A mean nearest-neighbour distance of 1.6858 Å, within 0.0020 Å, is targeted for ZnBeO2 (I-42d) by varying the thickness of a film with (110) faces. All runs were made in UPET 0.3.1 with PET-OMAD-S. Only a fixed set of settings can be used for the runs, namely 4.6, 6.1, 7.6 and 9.1 Å.

The initial run was done at 6.1 Å and yields 1.6619 Å.

As the result is too low and the direction is not yet clear from one point, 4.6 Å was tried as well. This gives 1.6418 Å.

The last step went the wrong way, so 9.1 Å, on the other side, is tried next. It gives 1.6852 Å.

The result is close enough to the target of 1.6858 Å, and three runs were needed in total.